For BiSb3Te4Se2 (single layer), the share of Te replaced by S is varied until the lattice parameter b equals 7.0595 Å within 0.0200 Å. Each run is a PET-OMAD-S calculation in UPET 0.3.1. Calculations can be carried out for 0, 25, 50, 75 and 100 % only, and at no other setting.

Starting at 25 %, the calculation gives 7.1553 Å. Too high. To establish the direction, the next run is at 75 %, which gives 6.9669 Å. By a linear estimate, the target lies at about 50 %. Running at the nearest available setting, 50 %, gives 7.0556 Å. The result meets the target of 7.0595 Å within tolerance. The search ends after three runs.